This section reports on a search among 9 crystals that contain yttrium for one with a refractive index of 2.10, with a tolerance of 0.04. Each candidate is calculated in turn with PBEsol in VASP.

Earlier calculations give the following values of the minimum direct gap for the candidates.

```
candidate,structure,minimum direct gap (eV)
YGaN2,R-3m,1.9
YCuO2,R-3m,2.7
YScGaN3,P3m1,1.7
Na3CaYTe4,P-43m,2.5
LaYScAlO6,R3,4.4
YScAl2O6,Imm2,3.8
YCuO2,P6_3/mmc,2.7
YScInN3,P3m1,2.0
Ba2YTaO6,Fm-3m,3.4
```

For crystals that contain yttrium, a larger minimum direct gap has mostly been accompanied by a lower refractive index in earlier results. This relation is used to direct the search.

The first candidate is YScGaN3, whose refractive index comes out as 3.13. As the value is too high, the search moved to a larger minimum direct gap, taking YScAl2O6 (3.8 eV). The outcome was 2.10. The result matches the target of 2.10, so this is the crystal that was looked for.